Screening of crystals of space group R3 for a target band gap

Among 10 crystals of space group R3, a crystal with a band gap of 5.2 eV (tolerance 0.2 eV) was sought. Each candidate was calculated in turn with LDA in the unnamed plane-wave code.

Earlier calculations had given the following values of mean nearest-neighbour distance for the candidates.

```
candidate    mean nearest-neighbour distance (Å)
Si11C                                       2.14
GaFe2BiO6                                   1.94
Ga2In2Bi3F3                                 2.40
YScAl2O6                                    1.95
Si11Sn                                      2.35
Si11Ge                                      2.34
PdPt3Te5Se3                                 2.61
Al3GaO6                                     1.85
KNaTaNbO6                                   2.06
Co3PdSi4                                    2.31
```

Previous results for crystals of space group R3 had shown that a larger mean nearest-neighbour distance was mostly accompanied by a smaller band gap, and the next pick was based on this.

KNaTaNbO6 was calculated first. Its band gap came out at 2.3 eV. Too low. The next candidate, GaFe2BiO6, had a smaller mean nearest-neighbour distance (1.94 Å) and gave 0.0 eV. The result for GaFe2BiO6 moved away from the target, contrary to the rule of thumb, so the mean nearest-neighbour distance was not all that counted. The search continued. With the result too low, the search moved to a smaller mean nearest-neighbour distance: Al3GaO6 (1.85 Å), which gave 5.1 eV. The result met the target of 5.2 eV within the tolerance, so this was the crystal being sought.